At which biaxial strain in the (0001) plane does the in-plane stress of TiTaNb2N4 (P3m1) reach 17.13 GPa, within 2.00 GPa? Calculations with PET-MAD-S 1.6 in UPET answer this. Runs could be performed at -3, -1.5, +1.5 and +3 % and at no other settings.

The first run, at +1.5 %, gives 8.92 GPa. The value so far was too low. Since more stretching needs more tensile stress, the next run moved to +3 %, which gave 17.27 GPa. That result is within the tolerance, and no further runs were needed. An interpolation between the runs puts exactly 17.13 GPa at about +2.97 %.